There are 8 crystals that contain germanium to choose from, and the goal is a minimum direct gap of 0.83 eV within 0.10 eV. Candidates are calculated in turn with r2SCAN+rVV10 in the unnamed plane-wave code. The table lists the formation energy for each candidate, as obtained in earlier calculations.

| candidate | structure | formation energy (eV/atom) |
|---|---|---|
| SiGe | wurtzite | 0.0274 |
| Ge2Sn2Se3S | Pm | −0.3615 |
| Ge7SnS8 | Cm | −0.3638 |
| MgZrGe2O5 | P3m1 | −2.0620 |
| GeBiSb3S7 | P3m1 | −0.3334 |
| MgGeO3 | R-3 | −2.4089 |
| Ge7SnSe8 | Cm | −0.2429 |
| Ge2SnO6 | C222 | −1.5974 |

Earlier results for crystals that contain germanium show that those with a higher formation energy mostly have a smaller minimum direct gap. That guides the choice of the next candidate.

I started with MgZrGe2O5 and got a minimum direct gap of 1.51 eV. The result is above the target, so I moved to a crystal with a higher formation energy, namely Ge2SnO6 at −1.5974 eV/atom. It gives 3.28 eV. This run on Ge2SnO6 did not follow the expected trend, so the formation energy is not the only thing that counts. The search continues. To bring the value down, the next candidate has a higher formation energy: SiGe (0.0274 eV/atom). The result is 0.79 eV. The value is acceptably close to 0.83 eV, which makes this crystal the answer.